We look for the uniaxial strain along x that brings the energy above the undeformed crystal of ZnGeP2 (chalcopyrite) to 7.5 meV/atom, with a tolerance of 0.3 meV/atom. The calculations use PBEsol as implemented in the unnamed code. Runs are only possible at the following settings: -3, -2.25, -1.5 and −0.75 %.

The first run, at −2.25 %, gives 4.1 meV/atom.

It is well established that the energy rises as the crystal is deformed further. With the current value too low, the sensible next choice is −3 %, and it yields 7.4 meV/atom.

With the result inside the tolerance around the target of 7.5 meV/atom, the search is complete.